Here 10 crystals that contain scandium are screened for a formation energy of -3.15 eV/atom, with a tolerance of 0.08 eV/atom, by calculating one candidate after the other with HSE06 in the unnamed code.

The table below lists the volume per atom for each candidate, taken from earlier calculations.

| candidate | volume per atom (Å³) |
|---|---|
| La3ScO (Pm-3m) | 27.0 |
| La2ScInO6 (R-3) | 13.6 |
| ScTaN2 (P6_3/mmc) | 10.6 |
| Sc6TeO12 (R-3) | 11.3 |
| Y2Sc4As3Te3 (P-1) | 24.1 |
| ScTaO4 (P2/c) | 11.6 |
| YSc2Cu3O6 (C2/m) | 13.6 |
| LaSc3InN5 (Imm2) | 13.1 |
| Sc2Zn4FeGe2 (I4/mmm) | 17.4 |
| ScBiS2 (C2/c) | 24.6 |

Since earlier results for crystals that contain scandium show that a larger volume per atom mostly comes with a higher formation energy, that relation is used to decide which candidate to try. First up is ScBiS2, with a result of -1.39 eV/atom. As the result lies above the target, the search continues with La2ScInO6, where the volume per atom is smaller at 13.6 Å³, and obtains -3.11 eV/atom. This crystal fits the requirement, so no further candidates need to be checked.